We seek the strain along [11-20] under uniaxial stress at which Cd2TeS (P3m1) attains a volume per atom of 29.33 Å³, within 0.01 Å³, using PBEsol calculations in Quantum ESPRESSO. Calculations are, however, available only at -1, -0.5, 0, +0.5 and +1 %, so the answer must be drawn from these settings alone.

At 0 %, the calculation yields 29.37 Å³. -0.5 % is the setting taken next. The reasoning is straightforward: the value is at present too high, and stretching a crystal usually gives it more volume. At -0.5 % the calculation gives 29.33 Å³. This agrees with the target of 29.33 Å³ to within the tolerance, and the search ends after two runs.